## Searching over biaxial strain in the (10-10) plane for a target band gap in Cs2Cd2Br3Cl3 (P-6m2)

The task is to find the biaxial strain in the (10-10) plane at which Cs2Cd2Br3Cl3 (P-6m2) has a band gap of 3.109 eV. A result within 0.006 eV counts. We use PBE in VASP 6.6.1. Keep in mind that we cannot pick any setting we like. Runs exist for 0, +1, +2 and +3 % and nothing else.

First try: 0 %. This gives 3.146 eV. We started at the extreme setting. The value was too high. So we can only move in one direction, and +2 % comes next. It gives 3.068 eV.

Fit a straight line to the last two points. The target falls at roughly +0.9 %. So we run at +1 %, the nearest setting. We get 3.108 eV. This is close enough to the target of 3.109 eV. We stop here.

All runs are collected in the following table. They appear in the order in which they were done.

| strain (%) | band gap (eV) |
|---|---|
| 0 | 3.146 |
| 2 | 3.068 |
| 1 | 3.108 |